**Finding the biaxial strain in the (001) plane for a target density in ZnCu2SiTe4 (I-42m)**

At which biaxial strain in the (001) plane does the density of ZnCu2SiTe4 (I-42m) come to 5.56 g/cm³, within 0.01 g/cm³? This is answered with calculations in SevenNet, using SevenNet-l3i5. The available settings are limited to 0, +0.8, +1.6 and +2.4 %.

The first run is at 0 %. It gives 5.59 g/cm³. At this point the value is too high. The relevant fact is that stretching a crystal usually lowers its density. This points to +0.8 % as the next setting. The run gives 5.55 g/cm³.

The result falls inside the tolerance. The search is complete. By interpolation, the setting for exactly 5.56 g/cm³ is about +0.600 %.